In this example, the question is which of 9 crystals that contain oxygen has a transverse speed of sound of 3.78 km/s, within 0.08 km/s. We calculate the transverse speed of sound for one candidate at a time, using r2SCAN+rVV10 in VASP.

The following table shows the mean atomic mass of each candidate, known in advance.

```
candidate	structure	mean atomic mass (u)
HfO2	fluorite	70.2
BaZrO3	cubic perovskite	55.3
WO3	P4/nmm	58.0
Y3InO	Pm-3m	79.5
ZrHfO4	I-4m2	55.6
Cu2O	Pn-3m	47.7
SrCrO3	cubic perovskite	37.5
SrTi2PbO6	Fm-3m	48.7
BaSrTi2O6	Fm-3m	41.7
```

Here a trend helps: among crystals that contain oxygen, a higher mean atomic mass mostly goes with a lower transverse speed of sound, according to earlier results. This guides which candidate to try next. To start, we calculate BaZrO3 and obtain 4.10 km/s. Because the result is too high, we choose WO3, whose mean atomic mass of 58.0 u is higher. Its result is 3.81 km/s. With 3.81 km/s, WO3 meets the target of 3.78 km/s. The search took two runs.